Out of 11 crystals that contain zinc, which one has a volume per atom of 27.57 Å³, to within 0.70 Å³? I calculated the candidates one by one with vdW-DF-cx in SIESTA 5.4.2.

Each candidate's mean atomic mass is known beforehand and shown below.

<table>
<tr><th>candidate</th><th>structure</th><th>mean atomic mass (u)</th></tr>
<tr><td>ZnSnO2</td><td>P2_1/m</td><td>54.0</td></tr>
<tr><td>MgZnO2</td><td>R-3m</td><td>30.4</td></tr>
<tr><td>ZnCdSeS</td><td>P3m1</td><td>72.2</td></tr>
<tr><td>MgZnSeS</td><td>R3m</td><td>50.2</td></tr>
<tr><td>ZnCuAgSnS4</td><td>I-4</td><td>60.5</td></tr>
<tr><td>Zn3Cd3Te2Se2S2</td><td>Pc</td><td>84.2</td></tr>
<tr><td>Li2ZnO2</td><td>P2_1/c</td><td>22.3</td></tr>
<tr><td>MgZn3O4</td><td>Amm2</td><td>35.6</td></tr>
<tr><td>Mg2Zn3CdO6</td><td>Cm</td><td>37.8</td></tr>
<tr><td>Mg3Zn2O5</td><td>R-3m</td><td>28.4</td></tr>
<tr><td>Zn3Hg5Se7S</td><td>R3m</td><td>111.5</td></tr>
</table>

Earlier results for crystals that contain zinc suggest that a higher mean atomic mass usually goes with a larger volume per atom, and we use that to guide the choice.

For the first calculation I took MgZn3O4. The result is 12.03 Å³. That falls short, so the next candidate is Zn3Cd3Te2Se2S2, with a higher mean atomic mass of 84.2 u. Its result is 26.49 Å³. The value is below the target. A crystal with a higher mean atomic mass is needed, so I took Zn3Hg5Se7S (mean atomic mass of 111.5 u), and it gives 27.14 Å³. With this result the crystal counts as a match for 27.57 Å³, and no further candidates need to be checked.